### Adjusting share of Bi replaced by P to reach a target volume per atom in Ca4BiSbO (I4mm)

Target for this search: a volume per atom of 25.3 Å³ for Ca4BiSbO (I4mm), within 0.1 Å³, set by choosing the share of Bi replaced by P. The runs are done with SevenNet-0+D3(BJ) in SevenNet. Runs are possible only at the following settings: 0, 33.3, 66.7 and 100 %.

The first run, at 33.3 %, gives 24.6 Å³. Next comes 100 %, because the value is too low and one run alone does not tell which way to go. This gives 23.2 Å³. Since the value moved the wrong way, 0 % is tried next, with a result of 25.3 Å³. That is close enough to 25.3 Å³, and the search stops after three runs.